At which biaxial strain in the (001) plane does the density of Ni3PdSi4 (Pm) reach 6.45 g/cm³, within 0.02 g/cm³? Calculations with PET-OMat-S in UPET 0.3.1 answer this. Runs can only be done at -3, -1.5, 0, +1.5 and +3 %. Nothing in between is available.

The search begins at +1.5 %, with a result of 6.29 g/cm³.

We know that stretching a crystal usually lowers its density. With the value so far too low, the next setting to try is 0 %. It gives 6.37 g/cm³.

From a linear estimate through the last two points, the target lies near -1.5 %. The closest available setting, -1.5 %, yields 6.46 g/cm³.

This lies within the tolerance, and the search ends.